The biaxial strain in the (0001) plane at which the density of MgCdPI (P3m1) equals 3.961 g/cm³ within 0.006 g/cm³ is sought. Calculations are carried out with PBE+D3(BJ) in the unnamed plane-wave code. No setting other than -1, -0.5, 0, +0.5 and +1 % can be used in a run.

The first run is made at 0 % and gives 4.009 g/cm³. The next setting is +1 %, since the value so far is too high and stretching a crystal usually lowers its density. The run with +1 % returns 3.950 g/cm³. Since the results at 0 % and +1 % bracket the target, a run at +0.5 % is carried out next and yields 3.980 g/cm³. The search ends without a match. Between +0.5 % and +1 %, which are neighbours among the available settings, the target of 3.961 g/cm³ is crossed, yet both results fall outside the tolerance. +1 % comes closest, giving 3.950 g/cm³. Linear interpolation places the target at about +0.82 %.